## Tuning the lattice parameter c of SrZrAl2O6 (R32) by changing the pressure

In this example we wanted to know at which pressure the lattice parameter c of SrZrAl2O6 (R32) reached 12.73 Å, within 0.02 Å. We answered this with rigid-ion Morse calculations in LAMMPS. We restricted ourselves to 0, 3, 6 and 12 GPa, because no calculations could be carried out at any other setting.

As a starting point we chose 0 GPa. The result was 12.89 Å. At this point the value was too high. We knew that pressure usually shortens the lattice parameters, so we chose 6 GPa as the next setting, on the side that this pointed to. It gave 12.73 Å. That was close enough, and the search ended here.